### Target maximum atomic spin moment: a search among films that contain chromium

Goal: find among 9 films that contain chromium one with a maximum atomic spin moment of 3.91 μB within 0.03 μB. Candidates are calculated one after another using LDA in SIESTA.

Table of mean nearest-neighbour distances, one per candidate, from earlier calculations:

| candidate | crystal structure | film | mean nearest-neighbour distance (Å) |
|---|---|---|---|
| CrPtSbAs(10-10) | – | 7 Å, As at the surface | 2.6087 |
| CrPtSb2(10-10) | – | 7 Å, Sb at the surface | 2.6881 |
| CrPtSbP(10-10) | – | 7 Å, P at the surface | 2.5424 |
| Cr3Te2S(10-10) | – | 10 Å, S at the surface | 2.6511 |
| Sr2CrO4(001) | I4/mmm | 18.8 Å | 2.0635 |
| CrGeTe2(001) | Pnnm | 6.1 Å | 2.7824 |
| CrTe(10-10) | – | 10 Å, Te at the surface | 2.7419 |
| Cr3Te2Se(10-10) | – | 10 Å, Se at the surface | 2.6985 |
| CrPtBiSb(10-10) | – | 7 Å, Bi at the surface | 2.7036 |

Earlier results for films that contain chromium show a trend. Those with a larger mean nearest-neighbour distance mostly have a larger maximum atomic spin moment. This guides the choice of the next candidate.

The search starts with CrPtSb2(10-10), which gives 3.11 μB.

The result is below the target. CrGeTe2(001) has a larger mean nearest-neighbour distance (2.7824 Å) and is tried next. It gives 3.92 μB.

This is the crystal that was looked for. The search ends here.